The question is at which strain along the line at right angles to a shortest lattice vector under uniaxial stress the ionisation energy of ZrPtS4 (single layer) reaches 6.300 eV, within 0.010 eV. We answer it with HSE06@PBE calculations in GPAW 26.7.0. The atoms sit where a prior PBEsol relaxation put them. The settings we can actually compute are -2, -1, 0, +1 and +2 %, and no others.

At 0 % the result is 6.369 eV. Too high, and with a single point the direction is unclear. A second run at -2 % gives 6.226 eV. The linear estimate from the last two runs is about -1.0 %. The nearest setting we can use is -1 %: 6.297 eV. This is close enough to 6.300 eV, within the tolerance. The search ends after three runs.